The aim is the pressure at which PbTiO3 (P4mm) has a volume per atom of 12.28 Å³, to within 0.10 Å³. Calculations use PBEsol in VASP 6.6.1. The available settings are 0, 5, 10 and 20 GPa. No other setting can be run.

Starting at 10 GPa, the result is 11.57 Å³. It is known that pressure lowers the volume per atom. Because the current value is too low, the next run used 0 GPa and obtained 12.59 Å³. By a straight line through the last two runs, the target lies at about 3.0 GPa. Taking the nearest setting, 5 GPa, the result is 11.93 Å³. No setting reaches the target. The neighbouring settings 0 GPa and 5 GPa bracket 12.28 Å³, but neither result is within the tolerance. The closer one is 0 GPa, at 12.59 Å³, and a straight line between the two results would reach the target at about 2.3 GPa.